Finding the biaxial strain in the (0001) plane that gives GaN (wurtzite) a chosen density

This section looks for the biaxial strain in the (0001) plane that gives GaN (wurtzite) a density of 5.94 g/cm³, allowing a tolerance of 0.02 g/cm³. The calculations were carried out with r2SCAN in the unnamed plane-wave code. Only a fixed set of settings was available for the calculations, namely -2, -1, 0, +1 and +2 %, so the answer has to be one of these.

Starting at 0 % gives a value of 6.11 g/cm³.

It is known that stretching a crystal usually lowers its density. As the result up to this point was too high, this pointed towards +1 %, which gave 6.02 g/cm³.

A linear estimate from the last two runs puts the target at roughly +1.9 %, so the next run was at +2 %, the closest setting available. It gives 5.93 g/cm³.

This is within the tolerance, so the search ended here.